To find the share of K replaced by Rb at which KNbO3 (R3m) has a lattice parameter a of 5.7817 Å (within 0.0040 Å), I ran SevenNet-0+D3(BJ) calculations in SevenNet 0.13.0. Calculations can only be done at 0, 33.3, 66.7 and 100 %.

The first run, at 0 %, gives 5.7280 Å.

The opening run was at the limit of the settings and gave too low a value. All other settings are therefore on the same side, and 66.7 % came next. It returned 5.7795 Å.

With this result inside the tolerance, the search is complete after two runs.